Solving for the pressure at which Au (fcc) reaches a target lattice parameter a

The question is at which pressure the lattice parameter a of Au (fcc) reaches 4.047 Å. A tolerance of 0.004 Å is allowed. Calculations with PBEsol in Quantum ESPRESSO answer it. The available settings are 0, 3, 6 and 12 GPa. No others can be used.

The search begins at 0 GPa. This gives 4.080 Å.

The value so far is too high. We know that pressure usually shortens the lattice parameters. The next setting is therefore 6 GPa. It gives 4.038 Å.

The target lies between the results at 0 GPa and 6 GPa. So the next run is at 3 GPa, between them. It gives 4.058 Å.

The search ends without a match. Neighbouring settings 3 GPa and 6 GPa bracket the target 4.047 Å. Both results lie outside the tolerance. Setting 6 GPa comes closest, with 4.038 Å. Interpolating between the two gives about 4.7 GPa.

The next table gives each run from this solution in sequence.

```
pressure (GPa)  a (Å)
0               4.080
6               4.038
3               4.058
```